This search goes through 13 crystals of the Cu3Au type until one reaches a density of 7.82 g/cm³ within 0.40 g/cm³. Calculations use PBE in CP2K 2026.2, one candidate at a time.

The candidates and their known mean atomic masses are listed here.

| candidate | mean atomic mass (u) |
|---|---|
| YGa3 | 74.52 |
| MgPd3 | 85.89 |
| Rh3Ir | 125.24 |
| Zr3Ag | 95.39 |
| ScAl3 | 31.48 |
| SrPb3 | 177.30 |
| Ti3Hg | 86.05 |
| YAl3 | 42.46 |
| Zn3Au | 98.28 |
| Mn3Sb | 71.64 |
| YIn3 | 108.34 |
| Ni3Ge | 62.18 |
| Ta3Hg | 185.86 |

Among crystals of the Cu3Au type, a higher mean atomic mass has mostly gone with a higher density in earlier results. The search uses this to pick candidates. Starting with ScAl3, we obtain a density of 3.02 g/cm³. Since the value is too low, we choose Ti3Hg, whose mean atomic mass is higher at 86.05 u. The result is 8.05 g/cm³. It is the crystal that was looked for, found after two runs.